We search among 11 crystals of space group Cm that contain oxygen for one with a volume per atom of 12.458 Å³ within 0.080 Å³, computing one candidate at a time with r2SCAN in the unnamed code.

Each candidate comes with a known mean atomic mass, as listed here:

\begin{tabular}{lr}
\hline
candidate & mean atomic mass (u) \\
\hline
MnZn5O6 & 39.8 \\
Zn3Al2SnO8 & 35.5 \\
NbAl2SbO8 & 33.1 \\
TaNbGa2O8 & 45.1 \\
NbIn2SbO8 & 47.7 \\
AlGaO3 & 28.9 \\
YAl2InO6 & 35.4 \\
ScGa3O6 & 35.0 \\
Al2Cd3SnO8 & 45.6 \\
NbGa2SbO8 & 40.2 \\
Al2SiGeO7 & 24.2 \\
\hline
\end{tabular}

Among crystals of space group Cm that contain oxygen, a higher mean atomic mass mostly goes with a larger volume per atom, according to earlier results. We use this to pick the next candidate. The first candidate is MnZn5O6, and its volume per atom comes out as 12.049 Å³. The result lies below the target. We move to a higher mean atomic mass and choose NbGa2SbO8 (40.2 u), which yields 12.409 Å³. This crystal is the one the search looks for, and the search ends after two runs.